Band gap among crystals of space group C2

The target is a band gap of 4.6 eV, within 0.1 eV. The candidates are 13 crystals of space group C2. They are calculated one after the other with PBEsol in VASP 6.6.1. The formation energy of every candidate has been calculated before. These values appear in the table.

```json
[
  {"candidate": "MgAlInTe2S2", "formation energy (eV/atom)": -0.7203},
  {"candidate": "ScInSi2O7", "formation energy (eV/atom)": -2.8077},
  {"candidate": "Zn4SiSn3P8", "formation energy (eV/atom)": -0.2017},
  {"candidate": "MgCdHg4Se6", "formation energy (eV/atom)": -0.3858},
  {"candidate": "Al8CoCu3", "formation energy (eV/atom)": -0.2401},
  {"candidate": "Fe5NiC2", "formation energy (eV/atom)": 0.0338},
  {"candidate": "La2AuPt3Si2Sn2", "formation energy (eV/atom)": -0.8038},
  {"candidate": "Al2Ga2SbAs3", "formation energy (eV/atom)": -0.2895},
  {"candidate": "Li3AgPt2H4", "formation energy (eV/atom)": -0.3600},
  {"candidate": "In5As2P3", "formation energy (eV/atom)": -0.1981},
  {"candidate": "ZnCd2Te3", "formation energy (eV/atom)": -0.3801},
  {"candidate": "LaLuSi2O7", "formation energy (eV/atom)": -3.2886},
  {"candidate": "Al3Ga6InSb2P12", "formation energy (eV/atom)": -0.2140}
]
```

For crystals of space group C2, formation energy and band gap mostly move in opposite directions in earlier results. A higher formation energy thus points to a smaller band gap. This rule is limited to crystals of space group C2. First comes MgAlInTe2S2. The calculated band gap is 1.5 eV. The result is below the target, so we pick a crystal with a lower formation energy. This is ScInSi2O7, with -2.8077 eV/atom. It yields 3.6 eV. Since the result is too low, the next choice is LaLuSi2O7, with a lower formation energy of -3.2886 eV/atom. The calculation gives 4.6 eV. This is within the tolerance. The search is complete.